**Finding the strain along [0001] under uniaxial stress for a set band gap in GaAs (wurtzite)**

This entry finds the strain along [0001] under uniaxial stress at which the band gap of GaAs (wurtzite) reaches 0.322 eV, within 0.010 eV. Calculations with PBEsol in GPAW supply each value. Only the settings -0.75, 0, +0.75 and +1.5 % are available for this search.

The first run, at 0 %, gives 0.387 eV.

Too high so far. Since one run cannot show the direction, the search tries +0.75 % next, which gives 0.317 eV. This meets the target: +0.75 % gives 0.317 eV, after two runs.